Log: minimum direct gap of NaYGe2O6 (P4/mmm) as a function of pressure

I want to find the pressure at which the minimum direct gap of NaYGe2O6 (P4/mmm) reaches 4.31 eV, within 0.06 eV, using G0W0@PBE calculations in VASP. The crystal structures had been relaxed with PBEsol before these calculations. My runs have to be done at one of 0, 4, 8 and 16 GPa.

I started at 0 GPa and got 3.92 eV. My starting point was already at the end of the range, and the result there was too low. That leaves only one direction to go, so the next run was 4 GPa, which gave 4.28 eV. That matches 4.31 eV within tolerance. Done.